Target: a band gap of 1.415 eV for WS2 (P6_3/mmc), within 0.008 eV. Parameter: biaxial strain in the (0001) plane. Method: G0W0@LDA in ABINIT. The input structures were relaxed with PBE+D3(BJ) prior to this work. Runs are limited to -2.4, -1.2, 0, +1.2 and +2.4 %.

The search starts at 0 %, with a result of 1.355 eV.
The value lies below the target. To fix the direction, a further run at +2.4 % is made. It gives 1.229 eV.
A straight line through the last two runs reaches the target at about -1.1 %. The nearest available setting is -1.2 %, which gives 1.398 eV.
The change was in the right direction but too small. A run further on, at -2.4 %, yields 1.419 eV.
The result is within the tolerance, so no further runs are needed. Total: four runs.